The question is which strain along [001] under uniaxial stress brings the density of TiW (Cmmm) to 11.342 g/cm³, within 0.020 g/cm³. Calculations with EAM in LAMMPS answer it. The available settings are 0, +1.2, +2.4 and +3.6 %. No others can be run.

At 0 %, the first result is 11.457 g/cm³. The value so far is too high. It is known that stretching a crystal usually lowers its density. This points to +2.4 %. The run there gave 11.304 g/cm³. Results at 0 % and +2.4 % enclose the target. The search moves to +1.2 %, which gives 11.382 g/cm³. The results for +1.2 % and +2.4 % straddle 11.342 g/cm³. These settings are neighbours. Neither result is close enough. +2.4 % gives the nearest value, 11.304 g/cm³. A straight line between the two results meets the target near +1.8 %.